## Search for a prescribed mean nearest-neighbour distance among crystals with the rock-salt structure

Among 10 crystals with the rock-salt structure, we seek one with a mean nearest-neighbour distance of 2.79 Å ± 0.03 Å, computing candidates in turn with r2SCAN-L using VASP 6.6.1.

Each candidate's mean atomic mass is available beforehand:

```
candidate  mean atomic mass (u)
AlTe                      77.29
CuO                       39.77
ZnS                       48.72
GaSe                      74.35
ZrN                       52.62
MgO                       20.15
CaO                       28.04
CdO                       64.20
AlP                       28.98
PbS                      119.63
```

Earlier results show that crystals with the rock-salt structure with a higher mean atomic mass mostly have a larger mean nearest-neighbour distance. The selection follows this trend.

The calculation begins with CaO and yields 2.40 Å. The result falls short of the target. Next is GaSe, with a higher mean atomic mass of 74.35 u, which yields 2.75 Å. A straight line through the last two results puts the target at a mean atomic mass of about 79.64 u. Of the remaining candidates, AlTe (77.29 u) comes nearest and gives 2.92 Å. No untried candidate has a mean atomic mass between 74.35 u and 77.29 u, the interval implied by the results so far and by the rule guiding the search. The search therefore ends without a match. The closest result is 2.75 Å, for GaSe.